Tuning the density of Nb2W (P-3m1) through the biaxial strain in the (0001) plane

Calculations with PET-OMAD-S in UPET are used to find the biaxial strain in the (0001) plane at which the density of Nb2W (P-3m1) comes to 12.169 g/cm³, within 0.007 g/cm³. The available runs cover -0.5, 0, +0.5 and +1 % and nothing in between.

A first run at 0 % returns 12.154 g/cm³.

It is known that stretching a crystal usually lowers its density. With the current value too low, the search moves to −0.5 % and obtains 12.189 g/cm³. Between −0.5 % and 0 %, neighbours among the available settings, the results bracket the target of 12.169 g/cm³ without either landing inside the tolerance. 0 % comes closest, at 12.154 g/cm³. Linear interpolation places the target at about −0.21 %.